Target volume per atom among crystals of space group P4/m

Among 9 crystals of space group P4/m, a crystal with a volume per atom of 15.1 Å³, within 0.4 Å³, is sought. Each candidate is calculated in turn with PBE using VASP.

The table below gives the known mean atomic mass of each candidate.

| candidate | mean atomic mass (u) |
|---|---|
| Fe5CuRh4 | 75.4 |
| Mn2Al2Ga | 46.7 |
| Sr2TiSnO6 | 43.8 |
| Dy7InCo4Ge12 | 98.3 |
| Li2SnPbI6 | 110.1 |
| Sr2ZrSnO6 | 48.1 |
| FeCoMo4B4 | 54.2 |
| Sc11VAs4P4 | 48.5 |
| Dy7Fe4Sn13 | 121.0 |

Among crystals of space group P4/m, those with a higher mean atomic mass have mostly had a larger volume per atom in earlier results, and the search uses this as a guide. The search starts with FeCoMo4B4, which gives 10.4 Å³. The result is too low. The next candidate, Fe5CuRh4, has a higher mean atomic mass (75.4 u) and gives 13.3 Å³. This is below the target, so the next candidate has a higher mean atomic mass: Dy7InCo4Ge12, with a mean atomic mass of 98.3 u. It gives 18.9 Å³. Outcome of the screening: no match. Expected range of mean atomic mass, from the results and the search rule: 75.4 u to 98.3 u. Untried candidates in that range: none. Closest computed value: 13.3 Å³, for Fe5CuRh4.